Tuning the lattice parameter a of ZnPbS2 (P-6m2) by pressure

This search looks for the pressure that brings the lattice parameter a of ZnPbS2 (P-6m2) to 3.8739 Å. A deviation of up to 0.0020 Å is accepted. All runs use rev-vdW-DF2 in VASP. Calculations could be carried out at 0, 0.5, 1 and 1.5 GPa and at no other settings.

Run one is at 0 GPa, with a result of 3.8860 Å.

The result so far is too high. It is known that pressure usually shortens the lattice parameters. The next run therefore uses 1 GPa. It gives 3.8632 Å.

The last two runs suggest, on a straight line, a setting of about 0.53 GPa. The closest available choice is 0.5 GPa, which gives 3.8744 Å.

The result is within the tolerance. No further runs are needed.